The task is to find which of 12 crystals of space group Cm has a band gap of 3.61 eV, within 0.10 eV. For this, the band gap of one candidate after another is calculated with vdW-DF, using SIESTA. Before these calculations, the crystal structures had been relaxed with PBE. For all candidates, the mean atomic mass is known in advance. It is given in the table below.

| candidate | mean atomic mass (u) |
|---|---|
| AlGa4As5 | 68.05 |
| In2AsP | 83.88 |
| ScAl3O6 | 22.19 |
| HfSiGeSnO8 | 43.83 |
| MnFeNi | 56.49 |
| Ga2AsP | 61.34 |
| ZrHfSiGeO8 | 41.54 |
| MnFePd | 72.40 |
| LaTa2AlS8 | 65.36 |
| MnFePt | 101.95 |
| LaYTa2S8 | 70.52 |
| HfNbSiGeO8 | 41.68 |

Earlier results for crystals of space group Cm show that those with a higher mean atomic mass mostly have a smaller band gap. This is used to guide the choice of the next candidate. The calculation is first made for Ga2AsP, giving 0.86 eV. The value is too low. The next candidate is therefore ScAl3O6, whose mean atomic mass of 22.19 u is lower, and 4.36 eV is found for it. The result lies above the target. For this reason ZrHfSiGeO8 is taken next, as its mean atomic mass is higher (41.54 u). A value of 3.57 eV is obtained. Since the result is close enough to the target, 3.61 eV, this crystal is taken as the answer.